The change in volume per atom across point defects in crystals that contain sulfur: finding a match to a target

The task is to find, among 11 point defects in crystals that contain sulfur, a crystal whose change in volume per atom is -1.1 % to within 0.1 %. Candidates are computed one by one with Stillinger-Weber in LAMMPS 22 Jul 2025.

For reference, the table below lists the distance to the site's neighbours of every candidate, taken from earlier calculations.

```
candidate   crystal structure                      defect  mean distance to neighbours (Å)
Cd4TeSe2S                P3m1  Hg-doped, cell of 32 atoms                             2.61
Cd6SeS5                    Cm  Zn-doped, cell of 36 atoms                             2.43
Hg3Te2S                  P3m1  Cd-doped, cell of 24 atoms                             2.77
Cd6Se5S                  P3m1  Te-doped, cell of 36 atoms                             2.74
Zn3CdTeS3                P3m1  Se-doped, cell of 32 atoms                             2.46
Zn2Cd2SeS3                R3m  Hg-doped, cell of 48 atoms                             2.51
CdZnS2                   P3m1  Se-doped, cell of 36 atoms                             2.50
Zn4Te2SeS                P3m1  Cd-doped, cell of 32 atoms                             2.62
CdS                  wurtzite  Se-doped, cell of 36 atoms                             2.59
ZnCd2S3                  P3m1  Hg-doped, cell of 24 atoms                             2.51
Zn2CdHgS4                 R3m  Se-doped, cell of 32 atoms                             2.52
```

In earlier results for point defects in crystals that contain sulfur, candidates with a larger distance to the site's neighbours have mostly had a larger change in volume per atom, which points the search in a useful direction.

We calculate Hg-doped ZnCd2S3 first and obtain 0.2 %. To bring the value down, we pick Zn-doped Cd6SeS5, whose distance to the site's neighbours of 2.43 Å is smaller. This yields -1.1 %. This result is within the tolerance of the target value, so the search stops, having needed two runs.